The task was to determine the biaxial strain in the (0001) plane that brings the maximum atomic spin moment of TiCrN2 (P-3m1) to 2.239 μB within 0.008 μB. I used PBEsol in VASP for this. Please keep in mind that the runs are restricted to -1, -0.5, 0, +0.5 and +1 %.

The starting point was 0 %, where the result was 2.282 μB.

The result is too high, but a single run cannot indicate the direction. A second run at −0.5 % gave 2.237 μB.

With this result the target is met within the tolerance, after two runs.

An interpolation between the runs puts the setting for exactly 2.239 μB at about −0.478 %.